# Determination of the pressure at which InTe (rock salt) attains a specified lattice parameter a

At which pressure does the lattice parameter a of InTe (rock salt) come to 6.0940 Å, to within 0.0100 Å? This is answered here by PBE calculations using VASP 6.6.1. Runs are limited to the following settings: 0, 2, 4, 6 and 8 GPa.

Starting at 0 GPa, the calculation yields 6.2869 Å.

So far the value is too high. It is known that pressure usually shortens the lattice parameters, and the search is therefore moved to 4 GPa, where 6.1177 Å results.

The change was in the right direction but too small. A run further on, at 6 GPa, gives 6.0546 Å.

No available setting gives a result within the tolerance. The target of 6.0940 Å lies between the results for 4 GPa and 6 GPa, which are neighbouring settings, but neither result is close enough. The closest is obtained at 4 GPa, with 6.1177 Å. A straight line between the two results reaches the target at about 4.8 GPa.